What volume per atom puts the pressure of LaRe (CsCl type) at -1.9 GPa? Within 0.6 GPa is good enough. We try settings one by one with PBE in VASP. The choices are 21.744, 22.089, 22.55, 23.47, 23.93, 24.62 and 25.311 Å³. Those are the only settings we can run.

Let's begin at 22.089 Å³. We get 4.2 GPa.

So far the value is too high. We know that a smaller volume means a higher pressure. So the next setting is 23.47 Å³. It gives -1.8 GPa. That is close enough to -1.9 GPa. The search is done after two runs.